An elastic constant C33 of 289.4 GPa, within 10.0 GPa, is sought among 11 crystals of space group R-3m. Candidates are calculated one after another with MACE-MPA-0 in MACE.

The following table shows the mean nearest-neighbour distance for each candidate, taken from earlier calculations.

```
candidate   mean nearest-neighbour distance (Å)
Hf4WC5                                   2.2736
TaCrN2                                   2.0932
CaZrSb2                                  3.0028
LuYCu6                                   2.5522
Hf2Al3Pd                                 2.7321
MgZn4O5                                  2.1550
Ta2Al3Cu                                 2.6095
YGaN2                                    2.2700
LaZrN2                                   2.3868
KDyTe2                                   3.2212
La2AgAu4Sn                               3.0833
```

Earlier results for crystals of space group R-3m suggest a rule. A larger mean nearest-neighbour distance mostly comes with a lower elastic constant C33. Candidates were chosen with this in mind.

Hf4WC5 is calculated first. Its elastic constant C33 comes out as 569.0 GPa. This lies above the target. A larger mean nearest-neighbour distance is needed. CaZrSb2 has 3.0028 Å and gives 80.7 GPa. From the last two results, a linear estimate gives a mean nearest-neighbour distance of about 2.6911 Å. The next candidate is Hf2Al3Pd, with 2.7321 Å. It gives 220.3 GPa. A straight line through the two latest results points to a mean nearest-neighbour distance near 2.5981 Å. Ta2Al3Cu has a mean nearest-neighbour distance of 2.6095 Å, the closest among those left. The result is 329.7 GPa. Of the values computed in four runs, the one for Ta2Al3Cu (329.7 GPa) came closest. By those results and the search rule, the wanted crystal should have a mean nearest-neighbour distance between 2.6095 Å and 2.7321 Å. No untried candidate falls there, so the search ends without a result.